Among 14 crystals that contain copper, one with a mean nearest-neighbour distance of 2.3649 Å (tolerance 0.0200 Å) is sought. Each candidate is calculated separately, PBE in VASP 6.6.1.

Known mean atomic mass of each candidate:

```
candidate            mean atomic mass (u)
CuAu4 (R-3m)                       170.29
SrCaCu2Se4 (P4/mmm)                 71.33
AlCuIr (P3m1)                       94.25
Al2Cu (I4/mcm)                      39.17
SrScCuS3 (Cmcm)                     48.72
Fe3Cu3Sn2 (P-6m2)                   74.45
SrCuP (P6_3/mmc)                    60.71
NiCuRu (I4mm)                       74.44
Co2Cu4PdPt (P4mm)                   84.19
BaCu2B2O6 (I4/mcm)                  34.73
Cu2AgAuPd2Sn2 (Pm)                 110.27
TaNbCu2S6 (Pmc2_1)                  59.33
MgCuSeS (P3m1)                      49.72
LiCu3Ru2S6 (C2/m)                   49.34
```

For crystals that contain copper, earlier results link mean atomic mass and mean nearest-neighbour distance: where the mean atomic mass is higher, the mean nearest-neighbour distance is mostly larger as well. This sets the order of the search.

The first candidate is Cu2AgAuPd2Sn2. Its mean nearest-neighbour distance comes out as 2.7592 Å. Too high. SrCuP, whose mean atomic mass is 60.71 u, is lower in mean atomic mass and gives 2.6588 Å. Above target. Next is BaCu2B2O6, with a lower mean atomic mass of 34.73 u: 1.6157 Å. Linear estimate: target near mean atomic mass 53.39 u. MgCuSeS, at 49.72 u, is closest among those left and gives 2.3628 Å. This crystal is the one that was looked for, and the search ends.